The question here is at which pressure the density of La2O3 (P-3m1) reaches 6.78 g/cm³, within 0.03 g/cm³, and we answer it with PET-MAD-S 1.6 calculations in UPET. Keep in mind, though, that runs are possible at 0, 2.5, 5, 7.5 and 10 GPa and nowhere in between.

Beginning at 0 GPa, the result is 6.64 g/cm³. The value so far is too low, and since pressure raises the density, the next setting to try is 2.5 GPa, which gives 6.79 g/cm³. This lands close enough to 6.78 g/cm³, so we are done after two runs. Exactly 6.78 g/cm³ would come at about 2.33 GPa, interpolating between the runs.